Target: a density of 11.58 g/cm³ for HfTaNi6 (P-6m2), within 0.02 g/cm³. The setting to vary is the biaxial strain in the (11-20) plane. All runs use MACE-MPA-0 in MACE 0.3.16. Settings are fixed in advance. They are -1, 0, +1 and +2 %, and runs are possible at these only.

The first run is at +2 %. It gives 11.42 g/cm³. So far the result is too low. Since stretching a crystal usually lowers its density, the search moves to 0 %. That run gives 11.71 g/cm³. The last two runs define a straight line. It meets the target near +0.9 %. The run is made at +1 %, the nearest setting, and gives 11.57 g/cm³. The result meets the target of 11.58 g/cm³ within the tolerance. The search stops after three runs.